Looking among crystals that contain antimony for one with a given minimum direct gap

The search covers 9 crystals that contain antimony, looking for a minimum direct gap of 2.571 eV within 0.040 eV, and each candidate is calculated individually with HISS in the unnamed code. The crystal structures were relaxed beforehand with r2SCAN.

For all candidates the mean atomic mass is known in advance, as shown in the following table.

```
candidate           mean atomic mass (u)
Ga6SbAs3P2 (P3m1)                     69
AlGa3Sb2As2 (Cmm2)                    79
B3SbAsP (P3m1)                        43
CuSbS2 (Pnma)                         62
Al2GaInSb4 (P3m1)                     91
Al3GaInSb5 (R3m)                      87
Ga6Sb5P (Pmm2)                        88
Al3InSb4 (Amm2)                       85
Al3SbAsP (P3m1)                       51
```

In earlier results for crystals that contain antimony, those with a higher mean atomic mass have mostly had a smaller minimum direct gap, and this guides the choice here. First up is Ga6Sb5P, with a result of 0.995 eV. The result is too low, so a crystal whose mean atomic mass is lower comes next. That is B3SbAsP (43 u), which gives 2.586 eV. Since this meets the target value 2.571 eV, the search is finished.